### Share of Mg replaced by Ba as a control parameter for the bulk modulus of MgO (rock salt)

The bulk modulus of MgO (rock salt) was calculated with Quantum ESPRESSO 7.5 at the PBEsol level for several values of the share of Mg replaced by Ba, until a value of 83 GPa was reached within 2 GPa. The search is limited to the values 0, 25, 75 and 100 %, at which calculations can be performed.

The first calculation, performed at 0 %, yielded 158 GPa. The first run sat at the edge of the available settings and exceeded the target. The search therefore moved inward to 25 %, where the result was 111 GPa. The last step went in the right direction but not far enough, so 75 % was tried next. It gave 84 GPa. The target of 83 GPa is thus met within the tolerance, and the search was concluded after three runs.